Setting the Young's modulus of SiGe (zinc blende) through the share of Ge replaced by C

This section finds the share of Ge replaced by C that gives SiGe (zinc blende) a Young's modulus of 433 GPa. The tolerance is 10 GPa. PBE calculations in GPAW 26.7.0 are used. Runs are possible only at 0, 25, 75 and 100 %.

The search begins at 75 %, which gives 260 GPa. Too low. A second run at 25 % is needed to see the trend. It gives 155 GPa. The step increased the distance to the target. A run at 100 %, in the other direction, gives 431 GPa. This is within the tolerance, so the search ends.